The question is this. At which biaxial strain in the (100) plane does the mean nearest-neighbour distance of Hg5TeS4 (I-4m2) reach 2.6243 Å, within 0.0010 Å? We answer it with calculations using r2SCAN in VASP. The available settings are limited to 0, +1, +2 and +3 %. Other settings cannot be computed.

The first run, at 0 %, gives 2.6073 Å. Here the result is too low. Since stretching a crystal usually moves its atoms apart, we can tell where to look rather than guess. The next run uses +1 %, and it yields 2.6151 Å. The last two runs define a straight line. It meets the target at about +2.2 %, so we take the nearest setting, +2 %. The result is 2.6240 Å. This is within the tolerance of the target, so the search ends after three runs.

Here are all the runs from this text, set out in order. The first row is the first run made.

| strain (%) | mean nearest-neighbour distance (Å) |
|---|---|
| 0 | 2.6073 |
| 1 | 2.6151 |
| 2 | 2.6240 |